The question was what biaxial strain in the (0001) plane brings the mean nearest-neighbour distance of HfSnSe4 (P-3m1) to 2.753 Å, give or take 0.002 Å. I searched for the answer with optB88-vdW in CP2K. Any run I do has to be at one of -1, 0, +1 and +2 %, as no other settings are possible.

The first calculation was at 0 %. It came out at 2.731 Å. The last result was too low, and since stretching a crystal usually moves its atoms apart, +1 % was the sensible next setting. That run gave 2.741 Å. Following a straight line through the last two results, I expected the target near +2.2 %. So I tried +2 %, the nearest setting, and got 2.752 Å. That falls within the tolerance, so I did not need further runs. It took three runs in all.